Here we search among 12 crystals of space group Pm for a Young's modulus of 69.76 GPa. A result within 7.00 GPa counts as a match. We calculate the candidates one after another with PBEsol in the unnamed plane-wave code. The following table gives one value per candidate: its mean nearest-neighbour distance, as found in earlier calculations.

| candidate | mean nearest-neighbour distance (Å) |
|---|---|
| Ni4Si3Ge | 2.28 |
| Ga4SeS3 | 2.34 |
| NiPt3Si4 | 2.37 |
| Ca4Cl5F3 | 2.49 |
| Zr2TiPtSi4 | 2.53 |
| Zn2CdHgSe2S2 | 2.42 |
| Si5GeSnC5 | 1.96 |
| Mg8TeSeS6 | 2.47 |
| Mg2ZnCdTe4 | 2.71 |
| MgZnCd2Te4 | 2.71 |
| InCuSeS | 2.36 |
| Bi4IBr3O4 | 2.49 |

Earlier results for crystals of space group Pm show that those with a larger mean nearest-neighbour distance mostly have a lower Young's modulus. We can use this to guide our choice among the candidates.

To begin, we calculate Zn2CdHgSe2S2 and obtain a Young's modulus of 57.26 GPa. Too low, so next comes InCuSeS with a smaller mean nearest-neighbour distance of 2.36 Å, giving 65.25 GPa. This time the result is 65.25 GPa for InCuSeS, and that meets the target. In total we needed two runs.